### Selection of crystals of space group P4/mmm by formation energy

The target is a formation energy of −0.7219 eV/atom, with a tolerance of 0.1000 eV/atom. The candidates are 12 crystals of space group P4/mmm. The formation energy comes from r2SCAN+rVV10 calculations in the unnamed code, one crystal at a time. Below is the mean nearest-neighbour distance for every candidate. These values were calculated earlier.

| candidate | mean nearest-neighbour distance (Å) |
|---|---|
| SrTiAl2O6 | 1.9551 |
| Ba2TaBiO6 | 2.2464 |
| Ba2TaInO6 | 2.1756 |
| TaInPb2O6 | 2.1488 |
| In2Co | 2.6455 |
| Mg2ZrTiO6 | 2.1011 |
| TaInGe2O6 | 2.1117 |
| Sr3MgFe2O6 | 2.1383 |
| Al2CoAg | 2.5405 |
| TaInSn2O6 | 2.1407 |
| Sr2HfTiO6 | 2.1386 |
| AlCuPt2 | 2.6351 |

The choice is guided by earlier results for crystals of space group P4/mmm. In these, a larger mean nearest-neighbour distance mostly comes with a higher formation energy.

Starting with TaInSn2O6 gives −1.8838 eV/atom.

Below the target. The search turns to Ba2TaBiO6, whose mean nearest-neighbour distance is 2.2464 Å, a larger value. Its result is −2.6646 eV/atom.

The result for Ba2TaBiO6 moved away from the target, against the rule of thumb. The mean nearest-neighbour distance is not all that counts. Since the value is too low, the next choice is AlCuPt2, whose mean nearest-neighbour distance of 2.6351 Å is larger. It yields −0.7372 eV/atom.

This is within tolerance. The search ends with AlCuPt2, at −0.7372 eV/atom, after three runs.